**Screening crystals of space group Amm2 for a desired formation energy**

Calculations with SevenNet-0 in SevenNet are made for one candidate after another, to find which of 14 crystals of space group Amm2 has a formation energy of −3.0059 eV/atom within 0.1000 eV/atom. The mean nearest-neighbour distance of every candidate is known from previous calculations and is tabulated as follows.

```
candidate      mean nearest-neighbour distance (Å)
Ca2HfSnO6                                   2.1182
ZrTiAl4O10                                  1.8818
Cs2AgAuO2                                   2.3915
Fe5Co2Pd2Pt                                 2.4991
BaCaTi4Pb2O12                               1.9930
Ta2VN3                                      2.1767
CoCu2Mo                                     2.5503
ZrHf3O8                                     2.0697
Ta2NbP3                                     2.5430
Sn2Pb6Te5Se3                                3.1291
ScPb2BiO6                                   2.1623
Al4As3P                                     2.4277
Zn3CdS4                                     2.3711
KScRu2O6                                    2.0510
```

Among crystals of space group Amm2, a larger mean nearest-neighbour distance has in earlier results mostly gone with a higher formation energy. The search makes use of this.

First, Sn2Pb6Te5Se3 is calculated, giving −0.4538 eV/atom. As the value is above the target, Al4As3P is tried next, having a smaller mean nearest-neighbour distance (2.4277 Å). It yields −0.5329 eV/atom. The value lies above the target. The next candidate has a smaller mean nearest-neighbour distance: BaCaTi4Pb2O12, at 1.9930 Å, which gives −2.7609 eV/atom. Drawing a straight line through the two latest results gives a mean nearest-neighbour distance of about 1.9452 Å. ZrTiAl4O10, with 1.8818 Å, is closest among those left and yields −3.0723 eV/atom. This crystal is the one sought, and the search ends here.